We want the share of Cl replaced by Br at which PdPtCl4 (single layer) has a lattice parameter a of 6.4208 Å, within 0.0100 Å. The calculations for this are done with PBEsol in the unnamed plane-wave code. We can only run the calculations at the following settings: 0, 25, 50, 87.5 and 100 %. Values in between are not available.

The first run, at 100 %, gives 6.5328 Å. Here is what we know so far: the first run used the end of the range, and its value is too high. The remaining settings all lie on one side of it. Trying 87.5 % next, we get 6.5228 Å.

The value moved towards the target but did not reach it, so we continue to 25 % and get 6.3567 Å. Following a straight line through the last two runs, the target should be at about 49 %. So we try 50 %, the nearest available setting, and get 6.4273 Å. This falls within the tolerance, so the search is finished.